To find the pressure at which As2P5I3 (Cm) attains a lattice parameter c of 10.1146 Å, within 0.0500 Å, we performed a series of PBE+D3(BJ) calculations with VASP. Since runs are possible only at 0, 2, 4, 6 and 8 GPa, the answer is restricted to these values.

At 0 GPa, the initial run gives 11.0073 Å.

It is known that pressure usually shortens the lattice parameters. As the current result was too high, this pointed to 4 GPa as the next setting, and the run there gave 10.3014 Å.

Because the value moved towards the target but fell short, we went on to 6 GPa, where the calculation yields 10.1344 Å.

This value lies within the tolerance, so the search was complete after three runs.